Out of 11 crystals that contain tin, we want the one with a mean nearest-neighbour distance of 2.670 Å within 0.020 Å. The mean nearest-neighbour distance comes from SCAN calculations in VASP, done candidate by candidate. The candidates and their known mean atomic mass are listed in the table below.

```json
[
  {"candidate": "Si3Ge2Sn3 (Cm)", "mean atomic mass (u)": 73},
  {"candidate": "AuPdSn4 (P4/mmm)", "mean atomic mass (u)": 130},
  {"candidate": "Si7Sn (P-4m2)", "mean atomic mass (u)": 39},
  {"candidate": "Rb2SnCl6 (Fm-3m)", "mean atomic mass (u)": 56},
  {"candidate": "SnSb (CsCl type)", "mean atomic mass (u)": 120},
  {"candidate": "Si3Sn (P-3m1)", "mean atomic mass (u)": 51},
  {"candidate": "InHgSnO4 (Pmc2_1)", "mean atomic mass (u)": 71},
  {"candidate": "GeSnSeS (R3m)", "mean atomic mass (u)": 76},
  {"candidate": "CuAg2Sn (P3m1)", "mean atomic mass (u)": 99},
  {"candidate": "Si5Sn2C (P-42m)", "mean atomic mass (u)": 49},
  {"candidate": "Ge4SnSe5 (Cm)", "mean atomic mass (u)": 80}
]
```

To pick candidates we lean on earlier results for crystals that contain tin: those with a higher mean atomic mass mostly have a larger mean nearest-neighbour distance.

For AuPdSn4, the first candidate, the mean nearest-neighbour distance is 2.814 Å. To bring the value down we choose a lower mean atomic mass: SnSb has 120 u and gives 3.268 Å. With SnSb we went further from the target instead of closer. The mean atomic mass clearly does not decide everything, but we continue. To bring the value down we choose a lower mean atomic mass: InHgSnO4 has 71 u and gives 2.132 Å. A straight line through the last two results puts the target at a mean atomic mass of about 94 u. Of the candidates left, CuAg2Sn comes nearest (99 u), and it gives 2.720 Å. The result is above the target. We move to a lower mean atomic mass and pick GeSnSeS (76 u), which gives 2.680 Å. That is within the tolerance, so this is the crystal we were looking for.